Here the task is to find the strain along [010] under uniaxial stress that brings the volume per atom of Ta2O5 (Pmmn) to 13.779 Å³, with a tolerance of 0.005 Å³. The runs are done with r2SCAN in the unnamed code. For this question I work with the settings -2.25, -1.5, -0.75 and 0 % only, because those are the ones at which a run can be done.

The first run, at 0 %, gives 13.813 Å³.

The value so far is too high. Since stretching a crystal usually gives it more volume, I move to -0.75 %, which gives 13.779 Å³. That is within the tolerance, so I stop here.